We need the strain along [11-20] under uniaxial stress that brings the volume per atom of Al10WMo (P312) to 15.067 Å³, within 0.010 Å³. Runs are made with MACE-MPA-0 in MACE. The run grid is fixed at -1, 0, +1 and +2 %. Points between these settings cannot be run.

At 0 %, the first calculation gives 15.142 Å³.

The value so far is too high. Since stretching a crystal usually gives it more volume, the next setting is -1 %. It gives 15.068 Å³. The result is close enough to 15.067 Å³. The search ends here, after two runs.